A target maximum atomic spin moment among crystals of two elements

We search 12 crystals of two elements for a maximum atomic spin moment of 2.77 μB, within 0.08 μB. Candidates are calculated one by one with PBEsol in Quantum ESPRESSO.

We already know the densities of states near the Fermi level from earlier calculations. They are:

```
candidate  structure  DOS within 0.2 eV of the Fermi level (states/eV per atom)
NiAg         WC type                                                       1.16
Co3Ru       P6_3/mmc                                                       1.37
Co2Cu3          Immm                                                       1.04
CoCu2      CdI2 type                                                       0.78
MnFe2      CdI2 type                                                       1.48
FeNi3           Pmmn                                                       0.86
CoPd       NiAs type                                                       1.01
CoRh            C2/m                                                       1.56
Ni3Au           R-3m                                                       1.50
Ni2Pd           Immm                                                       1.61
MnO         P4_2/mmc                                                       0.52
Cu3Ru5         Im-3m                                                       1.46
```

Earlier results for crystals of two elements link the two properties: a higher density of states near the Fermi level usually means a smaller maximum atomic spin moment. We use this to choose.

Starting with NiAg, we obtain 0.33 μB.

This lies below the target. We move to a lower density of states near the Fermi level and pick MnO (0.52 states/eV per atom). It gives 2.76 μB.

This is the crystal we looked for.